## Required biaxial strain in the (001) plane for a given band gap of HfTiSi2O8 (I-4m2)

Goal: find the biaxial strain in the (001) plane that brings the band gap of HfTiSi2O8 (I-4m2) to 4.204 eV within 0.020 eV, using HSEsol calculations in VASP. The crystal structures were relaxed beforehand with PBE. My runs are limited to -2.4, -1.2, 0, +1.2 and +2.4 %.

Starting point: 0 %, with a result of 4.051 eV. The value is below the target. With only one point I cannot tell which way to move, so I ran a second calculation at +1.2 %, which gives 3.971 eV. A straight line through the last two runs reaches the target at about -2.3 %. The nearest available setting is -2.4 %, which gives 4.218 eV. That is close enough. The answer is -2.4 %, with 4.218 eV, found in three runs.